**ZnS (zinc blende): setting the shortest interatomic distance by adjusting the pressure**

You wanted to know what pressure brings the shortest interatomic distance of ZnS (zinc blende) to 2.378 Å, give or take 0.005 Å. I ran PBE calculations in the unnamed plane-wave code to find out. We can run at -2, -1, 0, 0.9, 2.1, 4.5, 9, 15, 22.5 and 30 GPa, but not at anything in between or beyond those.

Starting at 2.1 GPa, I obtained 2.335 Å. Because pressure usually brings the atoms closer together, a value that is too low tells you which side of the range to search. I therefore went to 0.9 GPa and got 2.347 Å. Drawing a straight line through the last two results gives about -2.20 GPa for the target. The closest setting I could use was -2 GPa, and there the result was 2.381 Å. That falls within the tolerance, so no further runs were needed.

In case it's useful, here is the full set of runs, in the order they were done.

| pressure (GPa) | shortest distance (Å) |
|---|---|
| 2.1 | 2.335 |
| 0.9 | 2.347 |
| -2 | 2.381 |